Which of these 11 crystals of space group I4/mmm that contain silicon has a Fermi velocity of 2.92 ×10⁵ m/s, within 0.30 ×10⁵ m/s? I answered this with PBEsol calculations in VASP, one candidate after another.

Below is the volume per atom of each candidate, taken from earlier calculations.

```
candidate  volume per atom (Å³)
Fe2Si                     10.40
Si2C                      15.94
NiSi2                     12.46
NbSi2                     14.47
Ni2Si                     12.09
Si3Sn                     17.62
VSi2                      12.52
SiGe2                     17.36
Si2Pb                     20.48
TiSi2                     13.92
LaSi2                     24.49
```

Earlier results for crystals of space group I4/mmm that contain silicon show that those with a larger volume per atom mostly have a higher Fermi velocity. I use this to guide the choice. The first candidate is VSi2, and its Fermi velocity comes out as 5.04 ×10⁵ m/s. Too high, so I move to a smaller volume per atom and pick Fe2Si (10.40 Å³). The result is 2.93 ×10⁵ m/s. The result is close enough to 2.92 ×10⁵ m/s, which makes this the crystal I was after.